The aim of this part of the work was to locate the share of Y replaced by Ni for which the mean nearest-neighbour distance of YAl (CsCl type) equals 3.11 Å within a tolerance of 0.03 Å. The calculations were carried out with BEEF-vdW in VASP. Since runs are possible only at 0, 25, 50, 75 and 100 %, the answer is restricted to these values.

The first calculation, at 100 %, gives 2.51 Å.

With the first run at the edge of the range giving too low a value, the search could continue in one direction only, and the run at 75 % then gave 2.72 Å.

A straight line through the last two results reaches the target at about 29 %. The nearest available setting is 25 %, which gives 3.02 Å.

Drawing a straight line through the last two points suggests that the target is reached at roughly 10 %. At the nearest available setting, 0 %, the calculation yields 3.12 Å.

The result is thus within the tolerance, and the search concluded after four runs in total.